Question: which of these 10 titanium vacancies reaches a defect formation energy of 3.501 eV, within 0.600 eV? I answer it by calculating candidates one by one with r2SCAN in the unnamed plane-wave code.

For each candidate I already know the outward shift of the neighbours from earlier calculations:

\begin{tabular}{lrrr}
\hline
candidate & crystal structure & defect & mean outward shift of neighbours (Å) \\
\hline
Ti4Si3Ge & P2/m & Ti vacancy (site 1 of 2), cell of 31 atoms & -0.1 \\
HfTi7N4 & Amm2 & Ti vacancy (site 3 of 4), cell of 23 atoms & 0.0 \\
TiSi & Cmmm & Ti vacancy, cell of 31 atoms & -0.1 \\
Sr2TiO4 & Immm & Ti vacancy, −0.75\% biaxial strain in the (100) plane, cell of 34 atoms & 0.1 \\
Ti3TaSi4 & Pmmm & Ti vacancy (site 1 of 3), cell of 31 atoms & -0.1 \\
Hf2TiNb3N6 & P3m1 & Ti vacancy, cell of 47 atoms & 0.1 \\
ZrHf2TiO8 & I-4 & Ti vacancy, cell of 47 atoms & 0.2 \\
TiGaCl6 & – & Ti vacancy, sheet, cell of 31 atoms & 0.2 \\
Ti2NbVO8 & Cmm2 & Ti vacancy (site 1 of 2), cell of 23 atoms & 0.2 \\
Hf4TiC5 & R-3m & Ti vacancy, cell of 39 atoms & 0.1 \\
\hline
\end{tabular}

I choose using a trend from earlier results for titanium vacancies: where the outward shift of the neighbours is larger, the defect formation energy is mostly higher as well.

I begin with the Ti vacancy in ZrHf2TiO8 and get a defect formation energy of 15.617 eV. The result is above the target. Next I try the Ti vacancy in Ti4Si3Ge, whose outward shift of the neighbours is smaller (-0.1 Å), and obtain 1.759 eV. Too low. I move to a larger outward shift of the neighbours and choose the Ti vacancy in HfTi7N4 (0.0 Å), which gives 3.950 eV. That matches the target of 3.501 eV within the tolerance, so I stop here.